**Screening crystals that contain oxygen for a target density**

Problem: which of 12 crystals that contain oxygen has a density of 5.41 g/cm³, to within 0.10 g/cm³? We calculate the density with PW91 in SIESTA, one candidate at a time. As a guide we use the mean atomic mass, known for all candidates and listed below.

| candidate | structure | mean atomic mass (u) |
|---|---|---|
| KBrO4 | I4_1/a | 30.5 |
| Sc2AlBiO6 | R32 | 42.2 |
| ScAlO3 | R3c | 24.0 |
| GaCuO2 | R3m | 41.3 |
| YVO4 | I4_1/a | 34.0 |
| LiNbO3 | Amm2 | 29.6 |
| Sr3LiSbO6 | R-3c | 44.3 |
| InCoO3 | P6_3/mmc | 44.4 |
| BaCaHf2O6 | I-42m | 63.0 |
| ZrTiO4 | I-4m2 | 33.8 |
| Sr2NbSnO6 | P4/mmm | 48.3 |
| BaSrTi2O6 | I4mm | 41.7 |

Earlier results for crystals that contain oxygen show that those with a higher mean atomic mass mostly have a higher density. We use this to decide which candidate to try next.

The first candidate is BaCaHf2O6, and its density comes out as 7.48 g/cm³. That is too high, so the next candidate has a lower mean atomic mass: InCoO3, with 44.4 u. It gives 6.38 g/cm³. A linear estimate from the last two points suggests a mean atomic mass near 28.0 u. The closest remaining candidate is LiNbO3, at 29.6 u, which gives 3.87 g/cm³. Drawing a straight line through the last two results, we expect the target at a mean atomic mass of roughly 38.7 u. We take GaCuO2 (41.3 u) and obtain 5.46 g/cm³. This crystal matches the target of 5.41 g/cm³, and the search ends after four runs.